# Selecting from films with (100) faces on the basis of ionisation energy

Which of 10 films with (100) faces has an ionisation energy of 5.4 eV, within 0.1 eV? To answer this, the ionisation energy is calculated candidate by candidate at the AM05 level using SIESTA. All structures had been optimised with PBE before the present calculations.

The candidates are listed below together with their band gap, as obtained in earlier calculations.

| candidate | crystal structure | film | band gap (eV) |
|---|---|---|---|
| MgO(100) | P4_2/mnm | 8.3 Å | 3.15 |
| In5AsN4(100) | Imm2 | 5.5 Å | 0.49 |
| ZnSiO3(100) | C2/m | 17.8 Å | 1.34 |
| Pb5SeS4(100) | Immm | 8.6 Å | 1.25 |
| BaZrS3(100) | Pnma | 10.8 Å | 0.89 |
| ZrO2(100) | Pca2_1 | 5.3 Å | 3.70 |
| Mg5TeSe3S(100) | Imm2 | 4.3 Å | 2.80 |
| LiBeAs(100) | P4/nmm | 5.6 Å | 0.49 |
| MgZnO2(100) | C2/m | 19.3 Å | 2.27 |
| CsVAs2Te7(100) | C2 | 5.3 Å | 0.28 |

Among films with (100) faces, previous calculations show that a larger band gap generally accompanies a higher ionisation energy. The selection is informed by this correlation.

We begin with Pb5SeS4(100), for which the ionisation energy is 4.6 eV. The result is below the target, so MgZnO2(100), with a larger band gap of 2.27 eV, is calculated next and gives 4.9 eV. As this falls short of the target, a crystal with a larger band gap is chosen next: MgO(100), with 3.15 eV, which gives 5.2 eV. With the value too low, a larger band gap is sought, and ZrO2(100) (3.70 eV) is selected. It returns 7.0 eV. The search concludes without identifying a suitable crystal. The data gathered so far, together with the search criterion, place the required band gap in the range 3.15 eV to 3.70 eV, yet no candidate still awaiting calculation lies in this range. The nearest value, 5.2 eV, belongs to MgO(100).